Calculations with PBE in VASP, performed for one candidate at a time, were used to find which of 10 crystals of space group P-6m2 has a density of 7.0 g/cm³, within 0.2 g/cm³.

The table below lists the known mean atomic mass of each candidate.

```
candidate  mean atomic mass (u)
AlCo4Ge                      56
Cu6PtIr                      96
FeBC                         26
Sc2CuSnN4                    41
NiRu2Mo                      89
Co2SeS                       57
Mn4Sb3As                     82
VWSb2                       120
Al2NiCu                      44
Mn6GaSn                      65
```

In earlier results for crystals of space group P-6m2, those with a higher mean atomic mass were mostly found to have a higher density, and the candidates were selected accordingly. With VWSb2 as the first candidate, the density is 10.2 g/cm³. Being too high, the value calls for a lower mean atomic mass. For Mn4Sb3As, with 82 u, the result is 7.1 g/cm³. This crystal is therefore the one sought, and the search ended after two runs.